The question is which thickness of a film with (001) faces brings the band gap of SiO2 (P4_12_12) to 3.54 eV, within 0.01 eV. Calculations with PBE in VASP 6.6.1 answer it. The available settings are 7.1, 8.8, 10.6 and 12.4 Å. No others can be run.

Run one is at 10.6 Å. It gives 3.65 eV.

That is too high. The direction is not yet clear, so a second run follows at 12.4 Å. It gives 3.68 eV.

The last step went the wrong way. The next run is at 8.8 Å, on the other side. It gives 3.59 eV.

The value improved but still misses the target. The search moves on to 7.1 Å and gets 3.54 eV.

The value falls inside the tolerance. The search took four runs in all.

All runs appear below in the order in which they were made.

| thickness (Å) | band gap (eV) |
|---|---|
| 10.6 | 3.65 |
| 12.4 | 3.68 |
| 8.8 | 3.59 |
| 7.1 | 3.54 |